This search goes through 12 crystals of space group I4mm looking for a minimum direct gap of 0.89 eV within 0.10 eV. The minimum direct gap of each candidate comes from a separate PBEsol calculation in Quantum ESPRESSO. The table below lists the formation energy of each candidate, taken from earlier calculations.

| candidate | formation energy (eV/atom) |
|---|---|
| YScAlN3 | -1.5456 |
| WSnO5 | -1.7358 |
| SrLaScO4 | -3.3461 |
| TiSnPb2O6 | -1.9256 |
| Sr3HfSnO7 | -2.8811 |
| LaScCdO4 | -2.2589 |
| Li2TlCuO2 | -1.1923 |
| RbLaTiO4 | -2.9447 |
| YScInN3 | -1.2248 |
| SrCaTi2O6 | -3.2443 |
| Sr3TiSnO7 | -2.7826 |
| Ba3NbAlO7 | -2.9457 |

Earlier results for crystals of space group I4mm show that those with a higher formation energy mostly have a smaller minimum direct gap. This guides which candidate to try next.

Our first calculation is for WSnO5, with a result of 2.24 eV. That is too high, so we move to a crystal with a higher formation energy: Li2TlCuO2, at -1.1923 eV/atom. It gives 0.91 eV. The calculation for Li2TlCuO2 gives 0.91 eV, so the target is met. In all, two runs were needed.